Among 9 crystals of three elements, one with a band gap of 4.7 eV, within 0.2 eV, is sought. The band gap is obtained with HSE06@PBE in GPAW, one candidate per run. Geometries come from a prior relaxation with PBE.

For each candidate, the mean atomic mass is available in advance:

```
candidate  structure  mean atomic mass (u)
TlAgI2        P4/mmm                141.51
Cs3RbCl4      P4/mmm                 78.25
ZnGa2S4         Ama2                 47.58
CsPt2Se3        R-3m                126.66
Ba3CaF8        Pm-3m                 50.34
SiGeO4      P2_12_12                 27.45
WSiO5           I4mm                 41.70
AgAsS2          R-3m                 61.73
Pb4TeSe3       Pm-3m                149.16
```

The candidates are crystals of three elements. For such crystals of three elements, earlier results link a higher mean atomic mass with a smaller band gap in most cases. The choice relies on this link.

The search starts with ZnGa2S4, which gives 2.4 eV. The value falls short of the target, so the search moves to a lower mean atomic mass. SiGeO4, at 27.45 u, gives 4.8 eV. This crystal meets the target, which ends the search.